# Finding the strain along [0001] under uniaxial stress that gives BiFeO3 (R3c) a chosen transverse strain

Our question concerns BiFeO3 (R3c): which strain along [0001] under uniaxial stress yields a transverse strain of −0.18 % within 0.03 %? We proceed by running PBEsol calculations in VASP 6.6.1. Since calculations could be done at -2, -1, +1 and +2 % only, the question must be answered among these values.

The search opens with a run at −1 %, which gives 0.18 %. At present the result is too high. We know that a crystal that is stretched in one direction usually shrinks across it, and this points towards +2 %. That setting gives −0.33 %. A straight line through the last two runs reaches the target at about +1.1 %. The nearest available setting is +1 %, which gives −0.16 %. We have thus reached −0.18 % within the tolerance, and the search finishes here.